The mean nearest-neighbour distance of BN (Fmm2) is to be brought to 1.472 Å, within 0.001 Å, by adjusting the biaxial strain in the (010) plane. Each setting is calculated with vdW-DF-cx using SIESTA. Calculations are available only at the following settings: -1, -0.5, 0, +0.5 and +1 %.

At -0.5 %, the first run yields 1.450 Å. As the result to date is too low, and because stretching a crystal usually moves its atoms apart, the search moves to +0.5 %. This gives 1.465 Å. The last two runs, joined by a straight line, point to about +0.97 %. The nearest setting that can be used is +1 %, giving 1.472 Å. As this falls within the tolerance, the search is complete.